# Finding the biaxial strain in the (100) plane that gives Al5Ga2As7 (C2) the wanted in-plane stress

Goal: find the biaxial strain in the (100) plane at which Al5Ga2As7 (C2) has an in-plane stress of 1.890 GPa, give or take 0.400 GPa. Method: PET-OMat-S+D3(BJ) in UPET. For this check, the available settings are -3, -1.5, +1.5 and +3 %, so the answer has to come from one of those.

The first calculation, at +3 %, gives 3.364 GPa. The value so far is too high. Since more stretching needs more tensile stress, the next run goes to -1.5 %, which gives -1.791 GPa.

A straight line through the last two runs reaches the target at about +1.7 %. The nearest available setting is +1.5 %, which gives 1.750 GPa. That meets the target of 1.890 GPa within the tolerance. The search is finished.

Below is the full list of runs, in the order I made them.

```
strain (%)  in-plane stress (GPa)
3                           3.364
-1.5                       -1.791
1.5                         1.750
```